Target: a density of states near the Fermi level of 0.34 states/eV per atom for Nb3B2 (P4/mbm), within 0.02 states/eV per atom. Setting to vary: share of Nb replaced by Hf. Each value is calculated with LDA in Quantum ESPRESSO. The structures used here come from an earlier relaxation with r2SCAN. Only 0, 16.7, 50, 83.3 and 100 % can be used as settings.

At 100 %, the first run gives 0.82 states/eV per atom.

The first run used the setting at one end of the range, and its value came out too high. Only settings on one side remain, so 83.3 % is next. It gives 0.76 states/eV per atom.

The last step went the right way, but not far enough. So we go further, to 16.7 %. This gives 0.43 states/eV per atom.

That moved toward the target but did not reach it. We continue to 0 %, which gives 0.33 states/eV per atom.

This meets the target of 0.34 states/eV per atom. The search took four runs.